## Finding a target maximum zone-centre phonon frequency without LO shift among crystals that contain phosphorus

Starting from 12 crystals that contain phosphorus, candidates were calculated one by one with PBEsol in Quantum ESPRESSO to find one with a maximum zone-centre phonon frequency without LO shift of 309.31 cm⁻¹, within 30.00 cm⁻¹. For each candidate, the mean nearest-neighbour distance from earlier calculations is given here.

```json
[
  {"candidate": "BaSrPI", "structure": "R3m", "mean nearest-neighbour distance (Å)": 3.17},
  {"candidate": "BaNaP", "structure": "P-62m", "mean nearest-neighbour distance (Å)": 3.09},
  {"candidate": "PtP2", "structure": "Pa-3", "mean nearest-neighbour distance (Å)": 2.25},
  {"candidate": "FeP2", "structure": "Pnnm", "mean nearest-neighbour distance (Å)": 2.21},
  {"candidate": "Al3Ga2As3P2", "structure": "R3m", "mean nearest-neighbour distance (Å)": 2.40},
  {"candidate": "NbP", "structure": "NiAs type", "mean nearest-neighbour distance (Å)": 2.51},
  {"candidate": "GaBPN", "structure": "P3m1", "mean nearest-neighbour distance (Å)": 1.77},
  {"candidate": "AlBPN", "structure": "R3m", "mean nearest-neighbour distance (Å)": 1.77},
  {"candidate": "B5As2P3", "structure": "R3m", "mean nearest-neighbour distance (Å)": 1.97},
  {"candidate": "TaNbP2", "structure": "Pmm2", "mean nearest-neighbour distance (Å)": 2.52},
  {"candidate": "In2AsP", "structure": "P3m1", "mean nearest-neighbour distance (Å)": 2.57},
  {"candidate": "Ir2P", "structure": "antifluorite", "mean nearest-neighbour distance (Å)": 2.40}
]
```

Earlier results for crystals that contain phosphorus showed that those with a larger mean nearest-neighbour distance mostly had a lower maximum zone-centre phonon frequency without LO shift. This guided the choice of candidates.

The search started from Al3Ga2As3P2, which gave 435.44 cm⁻¹. To bring the value down, a larger mean nearest-neighbour distance was needed. In2AsP, with a mean nearest-neighbour distance of 2.57 Å, came next and gave 301.63 cm⁻¹. The search ended here, since this crystal was the one being looked for.